The pressure at which the lattice parameter a of WMoO6 (Imma) comes to 7.628 Å, within 0.003 Å, is sought. Calculations were performed with MACE-MPA-0 in MACE 0.3.16. No settings other than 0, 2, 4 and 6 GPa were considered in the calculations.

First, a run at 0 GPa is performed, giving 7.648 Å.

The next run used 4 GPa, which gave 7.605 Å. This setting was chosen on the side indicated by physics, since pressure usually shortens the lattice parameters and the preceding value was too high.

A linear estimate through the last two results gives about 1.9 GPa. The closest available setting, 2 GPa, is used next and yields 7.627 Å.

This value lies within the tolerance, so the search was concluded after three runs.